Selection of a crystal by Young's modulus from crystals of two elements

Which of 12 crystals of two elements has a Young's modulus of 81.72 GPa within 2.00 GPa is determined by SevenNet-0 calculations in SevenNet, one candidate at a time. The table lists the volume per atom of the candidates, taken from earlier calculations.

```
candidate            volume per atom (Å³)
RhTe (NiAs type)                   20.512
YPb3 (Cu3Au type)                  29.261
LiGd (CsCl type)                   26.426
Cu5Pt3 (P-6m2)                     14.171
CoSi (P2_13)                       10.895
ThIr2 (cubic Laves)                19.135
MnZn (CsCl type)                   13.635
MgSe (wurtzite)                    27.023
YBi2 (Cmce)                        30.701
NiRu5 (P-6m2)                      13.310
YS (rock salt)                     21.267
SiGe (zinc blende)                 21.911
```

In crystals of two elements, earlier results link a larger volume per atom mostly to a lower Young's modulus. This trend guides which candidate comes next.

The first candidate is LiGd, with a Young's modulus of 41.55 GPa. Since the value falls short of the target, SiGe follows, with a smaller volume per atom (21.911 Å³) and a result of 83.07 GPa. This lies within tolerance, so this crystal is the one sought.